**Change in volume per atom across point defects in crystals that contain selenium and the search for a target value**

Among 16 point defects in crystals that contain selenium, I looked for one with a change in volume per atom of −1.081 % to within 0.200 %. The calculations were done with PBE in the unnamed code, one candidate at a time.

Here is the distance to the site's neighbours of each candidate, as known from earlier calculations:

```
candidate    crystal structure                                                              defect  mean distance to neighbours (Å)
Cd2TeSe                    R3m                                          Sb-doped, cell of 28 atoms                           2.9659
SnPb4Te2Se3                 Cm                                           I-doped, cell of 30 atoms                           3.4301
PbSe                 rock salt                                          Cl-doped, cell of 32 atoms                           3.2079
TeSe                        C2                                           P-doped, cell of 36 atoms                           2.3069
Zn2SeS                   P-4m2                                          Br-doped, cell of 32 atoms                           2.7276
Zn3SeS2                   P3m1                                           I-doped, cell of 48 atoms                           2.7944
NaLaSeO                    R3m                                           I-doped, cell of 52 atoms                           3.3359
AlAgSeS                    R3m  As-doped, +3% biaxial strain in the (0001) plane, cell of 28 atoms                           2.5534
Ge3PbTe2SeS                 Pm                                          Br-doped, cell of 32 atoms                           3.1470
AgSe               zinc blende                                          Li-doped, cell of 32 atoms                           2.5794
SnSe2                    I-42d                                          Cl-doped, cell of 30 atoms                           2.7272
Ga4FeAgSe8                  C2                                          Br-doped, cell of 28 atoms                           2.7476
Cu2Se                     Cmcm                                                              25% As                           2.3794
LuYSe2F2                  R-3m                                          Hf-doped, cell of 24 atoms                           2.7196
MnZn4Se5                   R3m                                          Ga-doped, cell of 30 atoms                           2.5607
GaInCdSe4                  I-4                                          Zn-doped, cell of 35 atoms                           2.4830
```

In earlier results for point defects in crystals that contain selenium, the ones with a larger distance to the site's neighbours were mostly also the ones with a larger change in volume per atom, and that guided the order of the search.

First came Cl-doped PbSe. Its change in volume per atom came out at 0.335 %. The value is too high, so the next choice was Sb-doped Cd2TeSe, whose distance to the site's neighbours is smaller at 2.9659 Å. It came out at 1.427 %. With Sb-doped Cd2TeSe, the result went the wrong way, which shows that the distance to the site's neighbours doesn't decide everything. I continued the search. Since the result is above the target, I moved to a smaller distance to the site's neighbours and took Zn-doped GaInCdSe4 (2.4830 Å), which gave −0.432 %. A straight line through the last two results puts the target at a distance to the site's neighbours of about 2.3144 Å. Of the candidates left, P-doped TeSe comes nearest, at 2.3069 Å, and it gave −2.155 %. Drawing a straight line through the last two results, the target should lie near a distance to the site's neighbours of 2.4167 Å. The closest remaining candidate is Cu2Se with 25% As (2.3794 Å), which gave −1.113 %. That matches the target of −1.081 % within the tolerance, so this is the crystal I was looking for. It took five runs to find it.